Calculations with r2SCAN in the unnamed plane-wave code are used to find the biaxial strain in the (0001) plane at which the mean nearest-neighbour distance of Hf2CN4 (P-3m1) comes to 1.7248 Å, within 0.0010 Å. The runs are limited to 0, +1, +2 and +3 %, and no other settings can be calculated.

A first run was made at +3 %, giving 1.7357 Å. Because stretching a crystal usually moves its atoms apart, a value that is too high indicates on which side the next setting should lie. The run is therefore made with +1 %. It gives 1.7254 Å. This agrees with the target of 1.7248 Å within the tolerance. The search is therefore completed, after two runs.